Band gap of ZrHf3O8 (P1) as a function of biaxial strain in the (001) plane

Goal: find the biaxial strain in the (001) plane at which the band gap of ZrHf3O8 (P1) reaches 4.527 eV, within 0.010 eV. Calculations with r2SCAN in VASP 6.6.1 are used to answer this. Only -1.5, -0.75, 0, +0.75 and +1.5 % are available as settings for the runs.

The search starts at −0.75 %, which gives 4.687 eV. Above target so far. To find out which way to go, the next run is at +0.75 % and gives 4.574 eV. From the last two runs, a linear estimate gives roughly +1.37 %. The closest setting that can be run is +1.5 %, and it yields 4.501 eV. No setting meets the tolerance. +0.75 % and +1.5 % are neighbours and bracket 4.527 eV, yet both miss. The nearer one is +1.5 %, with 4.501 eV. Linear interpolation puts the target at roughly +1.23 %.